# Search among crystals that contain zinc for a target formation energy

This section describes how I searched 13 crystals that contain zinc for a formation energy of -1.511 eV/atom (within 0.060 eV/atom), computing the formation energy for each candidate in turn with SevenNet-0 in SevenNet.

Each candidate's volume per atom was already available from earlier calculations. I list them here.

```
candidate    structure  volume per atom (Å³)
MgZn2GeO4        P-42m                13.485
HfZn3Al2Ga        C2/m                18.340
Zn2In2CdO6         R3m                14.018
ZnGeO3             R3c                 9.979
Zn2Al3GaO8        R-3m                10.017
ZnBeHg2Te4        Pmm2                30.892
ZnHgF4        I4_1/amd                12.667
La2ZnSi3Ge3       Amm2                21.255
KMg2Zn2AsO3       Amm2                18.079
Zr6ZnPd           Pm-3                20.783
MgZn3O4           P3m1                12.362
Zn3CdO4             Pm                13.460
ZnCrGaFe          P4mm                12.884
```

Among crystals that contain zinc, a larger volume per atom has mostly gone with a higher formation energy in earlier results, and I chose candidates accordingly.

For the first candidate, ZnCrGaFe, the calculation gives -0.001 eV/atom. To bring the result down, I turned to ZnGeO3, which has a smaller volume per atom of 9.979 Å³. Its result is -1.518 eV/atom. That is within the tolerance of the target, and I stopped the search at this crystal.